Finding the strain along [100] under uniaxial stress that gives Ge3Sn3N8 (C2) a chosen volume per atom

For Ge3Sn3N8 (C2), the volume per atom depends on the strain along [100] under uniaxial stress. The search seeks a volume per atom of 13.10 Å³, within 0.01 Å³. The calculations use VASP with r2SCAN. Calculations are available only at -0.5, 0, +0.5 and +1 %.

At 0 %, the first result is 13.04 Å³. So far the value was too low. The search moved to +1 % because stretching a crystal usually gives it more volume. This run gave 13.10 Å³. The value is within the tolerance of the target, so the search stopped.